The aim was a lattice parameter a of 5.4446 Å for NiSi2 (fluorite), to within 0.0020 Å, by adjusting the share of Ni replaced by Co. The calculations used PBE in VASP. The available settings are limited to 0, 6.25, 12.5 and 25 %, so the answer has to be taken from among these.

At 12.5 %, the calculation gives 5.4241 Å. Too low, but with only one run the direction is unknown. A run at 25 % gave 5.4080 Å.

The direction was wrong, so I tried 6.25 % on the other side instead, which gave 5.4365 Å. A straight line through the last two runs reaches the target at about 0.9 %. The nearest available setting is 0 %, which gave 5.4437 Å. The result is within the tolerance, which ends the search after four runs.